At which share of In replaced by Al does the Poisson's ratio of In4SbAsP2 (Pmm2) reach 0.280, to within 0.001? We answer this with PBEsol calculations in the unnamed plane-wave code. Keep in mind that runs can be done only at 25, 50, 75 and 100 %.

At 100 %, the first result is 0.273. Starting from an extreme setting gave a value that is too low. That leaves settings on one side only, and the next run, with 50 %, gives 0.286. A linear estimate from the last two runs puts the target near 73 %. We run at 75 %, the closest setting available, and get 0.280. That is within the tolerance, which ends the search after three runs.